Strain normal to the plane of NaCoO2 (R-3m) as a function of biaxial strain in the (0001) plane

At which biaxial strain in the (0001) plane does the strain normal to the plane of NaCoO2 (R-3m) reach −0.66 %, within 0.10 %? AM05+U calculations in VASP 6.6.1 are used to find out. Only -2, -1, +1 and +2 % can be used as settings for the runs.

A first calculation at +2 % returns −1.16 %. The search moves to −1 %, because the value is too low and a crystal that is stretched in a plane usually gets thinner across it. The result there is 0.60 %.

A straight line through the two latest results crosses the target at roughly +1.1 %. With +1 % as the nearest available setting, the run gives −0.59 %. This meets the target within the tolerance, which ends the search.

The table gives every run in the order of execution.

| strain (%) | normal strain (%) |
|---|---|
| 2 | −1.16 |
| −1 | 0.60 |
| 1 | −0.59 |